This section searches 11 crystals of three elements for one with an effective hole mass of 1.5 mₑ within 0.1 mₑ. Each candidate's effective hole mass is calculated in turn with AM05, using SIESTA.

Earlier calculations give the following values of band gap for the candidates.

| candidate | band gap (eV) |
|---|---|
| MgIn2O4 (spinel) | 1.821 |
| ScGaO3 (R3c) | 3.707 |
| ZrCdO3 (R3c) | 2.583 |
| PbSb2O6 (P-31m) | 1.779 |
| AgAu3O2 (R-3m) | 0.752 |
| Al2In3As5 (I-4m2) | 0.400 |
| AlIn2P3 (Imm2) | 1.437 |
| Al2In3P5 (I-4m2) | 1.302 |
| TlCu2Br3 (Cmcm) | 2.075 |
| CsCu2I3 (Cmcm) | 2.143 |
| ScAlO3 (R-3c) | 3.965 |

For crystals of three elements, previous results indicate that the effective hole mass is mostly larger where the band gap is larger, and the search makes use of this.

First to be calculated is AgAu3O2, with an effective hole mass of 0.3 mₑ. The result lies below the target. The next choice, ZrCdO3, has a larger band gap of 2.583 eV and gives 2.2 mₑ. Drawing a straight line through the two latest results gives a band gap of about 1.908 eV. MgIn2O4, with 1.821 eV, is the nearest of those remaining and gives 1.5 mₑ. This meets the target of 1.5 mₑ to within tolerance, and the search among the crystals ends.